Target: lattice parameter b of BaSrTiSnO6 (Pmmm) equal to 5.661 Å, tolerance 0.006 Å. Variable: pressure. Method: rigid-ion Morse. Program: LAMMPS. Runs are available only at the following settings: 0, 2.5, 5 and 7.5 GPa.

Run 1, at 0 GPa: 5.676 Å.

The current result is too high. It is known that pressure usually shortens the lattice parameters. Accordingly, 2.5 GPa is chosen next. Result: 5.648 Å. No available setting meets the tolerance. The target of 5.661 Å falls between the results for 0 GPa and 2.5 GPa, which are adjacent settings. Closest result: 5.648 Å, with 2.5 GPa. A straight line between the two results gives the target at approximately 1.3 GPa.